Searching crystals of space group P6_3mc that contain oxygen for a target density

Which of 9 crystals of space group P6_3mc that contain oxygen had a density of 5.59 g/cm³, within 0.20 g/cm³? To find out, we calculated the density of one candidate at a time, using PET-OMAD-S in UPET.

Before starting, we collected the known mean atomic mass of each candidate in a table.

| candidate | mean atomic mass (u) |
|---|---|
| SiGeO4 | 27.5 |
| BaReO3 | 74.3 |
| Ba3BPO7 | 47.1 |
| Mg2Ni3O8 | 27.1 |
| AlPO4 | 20.3 |
| Mg2Pt3O8 | 58.6 |
| MgZn2O3 | 33.8 |
| Zn2CdO3 | 48.5 |
| LiCoO2 | 24.5 |

Our choice was guided by earlier results for crystals of space group P6_3mc that contain oxygen. In those, a higher mean atomic mass had mostly come with a higher density.

As the first candidate we took Mg2Ni3O8. The result was 4.60 g/cm³. We were below the target. Following the rule of thumb, we tried MgZn2O3, whose mean atomic mass of 33.8 u is higher. The result was 4.74 g/cm³. This was too low, so next we chose a crystal with a higher mean atomic mass: Zn2CdO3, whose mean atomic mass is 48.5 u. It gave 6.14 g/cm³. From a linear estimate through the last two points, the target lay near a mean atomic mass of 42.7 u. The nearest candidate left was Ba3BPO7, with 47.1 u. Its result was 4.91 g/cm³. This search did not find a crystal, and it is worth seeing why it stopped. The results so far, read through the search rule, placed the wanted mean atomic mass between 47.1 u and 48.5 u, and no untried candidate lay in that range. The closest one was Zn2CdO3, with 6.14 g/cm³. In total the search took four runs.